# Search over biaxial strain in the (0001) plane for a given product of resistivity and mean free path of MoB2 (R-3m)

For MoB2 (R-3m), the biaxial strain in the (0001) plane is varied until the product of resistivity and mean free path is within 0.020 ×10⁻¹⁶ Ω m² of 9.044 ×10⁻¹⁶ Ω m². The runs use r2SCAN in the unnamed code. The available settings are limited to 0, +0.5, +1 and +1.5 %.

A first run at 0 % yields 8.887 ×10⁻¹⁶ Ω m².

Starting from an extreme setting gave a value that is too low. That leaves settings on one side only, and the next run, with +0.5 %, gives 9.056 ×10⁻¹⁶ Ω m².

This is within the tolerance, and the search ends here.